We have 12 crystals that contain cadmium. We want one with an effective electron mass of 0.08 mₑ, give or take 0.01 mₑ. Each candidate is calculated separately with r2SCAN in VASP.

The next table shows one known value per candidate. It is the minimum direct gap, taken from earlier calculations.

| candidate | minimum direct gap (eV) |
|---|---|
| ZnCd4Se5 (I-4m2) | 1.10 |
| MgCdTe2 (P-4m2) | 2.00 |
| ZnIn4CdO8 (F-43m) | 1.73 |
| CdAs2O6 (P-31m) | 3.36 |
| KCdCClO3 (P-6m2) | 2.14 |
| Cd5TeSe3S (Imm2) | 0.90 |
| Y2CdS4 (spinel) | 1.58 |
| Mg3CdSeS3 (Amm2) | 2.54 |
| MgZnCdO3 (Cm) | 1.24 |
| ZnCd5SeS5 (P31m) | 1.57 |
| Zn2Cd3HgSe6 (Cm) | 0.79 |
| ZnCdSe2 (P-4m2) | 1.29 |

The minimum direct gap is a good guide here. For crystals that contain cadmium, earlier results show that a larger minimum direct gap mostly means a larger effective electron mass. We choose candidates with this in mind.

Our first choice is Y2CdS4. For it we obtain 0.26 mₑ. This result is too high. So we pick a crystal with a smaller minimum direct gap. We choose Zn2Cd3HgSe6, whose minimum direct gap is 0.79 eV. It gives 0.08 mₑ. This is the crystal we were looking for. The search stops here.